### Looking among crystals of space group R-3m that contain carbon for one with the wanted density

The task is to pick out, from 13 crystals of space group R-3m that contain carbon, a crystal whose density is 13.0 g/cm³ within 0.3 g/cm³. Each candidate is calculated in turn with SevenNet-l3i5, using SevenNet.

The table below gives the known mean atomic mass of each candidate.

```
candidate,mean atomic mass (u)
TiTaC2,63.21
NbVC2,41.97
Nb2CN,52.96
Hf4TaC5,95.50
Zr4C3N,51.87
Nb2BC,52.16
Ti3TaC4,46.57
TiNbC2,41.20
Y2C,63.27
Hf5C2N3,95.85
Zr2CN,52.12
BaMgC2O6,28.17
TiVC2,30.71
```

What helps here is that, for crystals of space group R-3m that contain carbon, earlier results show a higher mean atomic mass mostly going with a higher density. I picked candidates on that basis.

I started with Nb2BC, which gave 7.3 g/cm³. Too low, so the search moved to a higher mean atomic mass. The next candidate, Hf5C2N3 with 95.85 u, gave 13.2 g/cm³. That matches the target of 13.0 g/cm³ within the tolerance, so this is the crystal I was looking for. It took two runs to find it.